## Finding a target mean nearest-neighbour distance among crystals with the rock-salt structure that contain carbon

The question is which of 10 crystals with the rock-salt structure that contain carbon has a mean nearest-neighbour distance of 2.1859 Å, within 0.0100 Å. The mean nearest-neighbour distance is calculated for one candidate at a time with PET-MAD-S 1.6 in UPET. The table below gives the known mean atomic mass of every candidate.

| candidate | mean atomic mass (u) |
|---|---|
| NbC | 52.46 |
| TiC | 29.94 |
| SnC | 65.36 |
| VC | 31.48 |
| WC | 97.93 |
| InC | 63.42 |
| HfC | 95.25 |
| SiC | 20.05 |
| MoC | 53.98 |
| ZrC | 51.62 |

For crystals with the rock-salt structure that contain carbon, earlier results indicate that the mean nearest-neighbour distance is mostly larger when the mean atomic mass is higher. This trend was applied when selecting candidates.

A first calculation for VC yields 2.0722 Å. The value lies below the target, and a candidate with a higher mean atomic mass is taken: MoC (53.98 u), which gives 2.1846 Å. The search is complete at this point. The crystal sought is this one, found after two runs.